The aim here is to find the pressure at which Al4In2BiAs4P (P3m1) has a density of 4.908 g/cm³, within 0.020 g/cm³, using PBEsol calculations in the unnamed plane-wave code. Only the settings 0, 1.5, 3, 4.5 and 6 GPa are available for runs in this workflow.

The search begins with a run at 4.5 GPa. The result is 5.119 g/cm³. At this point the result is too high. It is known that pressure raises the density, so the search moves to 1.5 GPa, obtaining 4.915 g/cm³. As this falls within the tolerance, the search is complete after two runs.